We want the biaxial strain in the (111) plane at which RuO4 (P-43n) has a band gap of 2.622 eV. A deviation of up to 0.004 eV is acceptable. The calculations use r2SCAN+D3(BJ) in VASP. Runs are available only at -2.4, -1.2, 0, +1.2 and +2.4 %.

At 0 %, the first run yields 2.593 eV. Too low so far. We cannot yet tell which way to move. The second run, at +2.4 %, yields 2.620 eV. The target was 2.622 eV. This result lies within the tolerance, so we stop after two runs.